# Searching over the pressure for a target band gap in YScAlN3 (C2/m)

At what pressure does the band gap of YScAlN3 (C2/m) reach 0.777 eV, to within 0.004 eV? We answer this with calculations using SCAN in VASP 6.6.1. The geometries come from an earlier relaxation with PBE. Calculations can only be run at the following settings: 0, 1.5, 3 and 6 GPa.

At 0 GPa, the first calculation gives 0.785 eV.

At the extreme setting the value is too high. With no setting further out to try, the search has to continue on the opposite side, and 1.5 GPa is the next candidate. Its result is 0.763 eV. Neither 0 GPa nor 1.5 GPa gives a result within the tolerance, even though the target of 0.777 eV lies between them and they are adjacent settings. The closest result is that of 0 GPa, namely 0.785 eV, and a linear estimate places the target at about 0.5 GPa.